# Al2CuAg (Cm): solving for the strain along [001] under uniaxial stress that yields a given Fermi velocity

At what strain along [001] under uniaxial stress does Al2CuAg (Cm) reach a Fermi velocity of 9.695 ×10⁵ m/s, to within 0.010 ×10⁵ m/s? To find out, we run PBE calculations in GPAW at several settings. Only the following settings are available for runs: -0.8, 0, +0.8 and +1.6 %.

To begin, we calculate at 0 %. The result is 9.926 ×10⁵ m/s.

That is too high, and one run does not tell us which way to go, so we try +0.8 % next. It gives 9.840 ×10⁵ m/s.

A linear estimate from the last two runs suggests +2.15 %. The nearest setting on offer is +1.6 %, and it gives 9.690 ×10⁵ m/s.

That is close enough to 9.695 ×10⁵ m/s, and the search ends after three runs.